Goal for KNaGeAs2 (C2): find the share of Ge replaced by Si at which its lattice parameter a reaches 9.4283 Å, within 0.0100 Å. We calculate this with PBE in GPAW. The available settings are limited to 0, 25, 50, 75 and 100 %, and the answer must be sought among these.

We started at 0 % and got 9.4962 Å. Since the first run already used an extreme setting and its value was too high, the search can only move one way. 25 % is next and gives 9.4229 Å. That matches 9.4283 Å within the tolerance. Search finished.